Tuning the surface energy of BN (wurtzite) through the thickness of a film with (10-10) faces

To find the thickness of a film with (10-10) faces for which the surface energy of BN (wurtzite) equals 2.284 J/m² within 0.001 J/m², we run a series of PBEsol calculations in Quantum ESPRESSO. Runs can be carried out at 6.6, 8.8, 11 and 13.2 Å but not in between or beyond these settings.

The first run, at 13.2 Å, gives 2.286 J/m². Next came 8.8 Å, which gave 2.274 J/m². It was chosen because the first run, made at the outermost setting, had produced a value that was too high, leaving only the settings on one side. Because the target sits between the values at 8.8 Å and 13.2 Å, we choose 11 Å next and obtain 2.284 J/m². With the result inside the tolerance around the target of 2.284 J/m², the search is complete.